Finding the strain along [100] under uniaxial stress that gives CrW2CN2 (Amm2) a chosen mean nearest-neighbour distance

At what strain along [100] under uniaxial stress does the mean nearest-neighbour distance of CrW2CN2 (Amm2) reach 2.147 Å, within 0.001 Å? We answer this with calculations using PBE in CP2K. Only the following settings are available for runs: -1, -0.5, 0, +0.5 and +1 %.

Starting at 0 %, we find 2.139 Å. At this stage the value is too low. Physics helps with the next step: stretching a crystal usually moves its atoms apart. We therefore choose +1 %, which gives 2.146 Å. We have reached the target of 2.147 Å within the tolerance, which ends the search.